**Setting the change in volume per atom of BAs (zinc blende) by varying the pressure**

At which pressure does the change in volume per atom of BAs (zinc blende) reach -9.54 %, within 0.30 %? Runs with PBE in VASP 6.6.1 answer this. The choice is limited to 4, 8, 12 and 16 GPa, since calculations are possible at these settings and at no others.

Starting at 8 GPa, the result is -5.27 %. The value is too high. One run gives no direction, so the next run is at 4 GPa, giving -2.81 %. The last two runs, joined by a straight line, point to about 14.9 GPa. At 16 GPa, the nearest available setting, the result is -9.42 %. That result is within the tolerance, and the search stops after three runs.